### Target maximum atomic spin moment: candidates among films that contain gold

Among 15 films that contain gold, we look for a maximum atomic spin moment of 4.1 μB within 0.1 μB, calculating one candidate after another with PBEsol in VASP. Below is the density of states near the Fermi level of each candidate, as obtained in earlier calculations.

| candidate | crystal structure | film | DOS within 0.2 eV of the Fermi level (states/eV per atom) |
|---|---|---|---|
| NiAuPd2(110) | – | 8 Å, Au at the surface | 1.4 |
| NiAu2(110) | – | 9 Å, Ni at the surface | 1.2 |
| Ni3AuPd(100) | – | 7 Å, Au at the surface | 1.7 |
| NdAu2Si2(100) | I4/mmm | 4.3 Å | 1.3 |
| Fe6AuPt(111) | – | 8 Å, Au at the surface | 1.1 |
| Mn2CoAu(110) | P4/mmm | 8.4 Å | 0.6 |
| BaMnAu2(110) | P4/mmm | 4.9 Å | 0.5 |
| Ni3Au2(10-11) | R-3m | 4.7 Å | 1.6 |
| Ni6AuPd(110) | – | 8 Å, Au at the surface | 1.7 |
| NiAgAu(0001) | – | 14 Å, Ni at the surface | 1.3 |
| Ni2Au(0001) | – | 12 Å, Au at the surface | 1.5 |
| Ni2AuPt(110) | – | 8 Å, Au at the surface | 1.4 |
| NiAu(001) | C2/m | 12.9 Å | 1.2 |
| Mn2NiAuSb2(11-20) | R3m | 6.4 Å | 0.5 |
| MnAlAu2(110) | Heusler | 4.4 Å | 0.5 |

Candidates are chosen using a trend seen in earlier results for films that contain gold. Those with a higher density of states near the Fermi level mostly show a smaller maximum atomic spin moment. We begin with Ni3AuPd(100), which gives 0.7 μB. Since the value is below the target, we turn to Mn2CoAu(110), with a lower density of states near the Fermi level of 0.6 states/eV per atom. It returns 3.7 μB. To raise the value, the next candidate has a lower density of states near the Fermi level. This is BaMnAu2(110) at 0.5 states/eV per atom, giving 4.1 μB. That meets the target of 4.1 μB within the tolerance. The search ends here, after three runs.